To determine which of 14 crystals that contain silicon has an elastic constant C12 of 82 GPa (tolerance 5 GPa), successive LDA calculations were performed in SIESTA 5.4.2, one candidate at a time. The volume per atom of each candidate, as obtained in earlier calculations, appears in the table below.

```
candidate              volume per atom (Å³)
RuSi (P2_13)                           12.8
Mg4HfSiO8 (F-43m)                      10.2
Si7Ge (P-43m)                          20.2
ScSi3 (Cu3Au type)                     14.8
SiPbC2 (R3m)                           13.9
LiCo2Si (Heusler)                       9.6
Si6SnPb (R3m)                          23.4
NbNiSi (half-Heusler)                  14.5
CaSiGe (R3m)                           22.0
MgSiN2 (I-42d)                         10.4
MoSiC2 (P-4m2)                         11.6
SiGe4Sn3 (P-43m)                       26.3
Zn2SiSnP4 (I-4)                        20.1
Si7Sn (P-43m)                          21.4
```

Among crystals that contain silicon, earlier results show that a larger volume per atom generally goes with a lower elastic constant C12. This trend guided the choice of candidates.

1. We began with MoSiC2, for which the elastic constant C12 was calculated to be 117 GPa.
2. With the result above the target, the search moved to ScSi3, whose volume per atom is larger at 14.8 Å³, and obtained 81 GPa.

This crystal thus satisfies the target of 82 GPa and concludes the search.